### Which biaxial strain in the (0001) plane sets the minimum direct gap of SiGeO4 (P321) to a given value

Question: at what biaxial strain in the (0001) plane does the minimum direct gap of SiGeO4 (P321) reach 3.832 eV, within 0.009 eV? I answered this with PBEsol calculations in Quantum ESPRESSO. There are no runs outside -2, -1, 0, +1 and +2 %, so intermediate settings cannot be checked.

The initial calculation at 0 % gives 3.876 eV. Above the target, and one run cannot tell which way to move. At -1 %: 3.921 eV. The last two runs, joined by a straight line, reach the target at roughly +1.0 %. At +1 %, the nearest possible setting, the result is 3.829 eV. This meets the target within the tolerance. Total: three runs.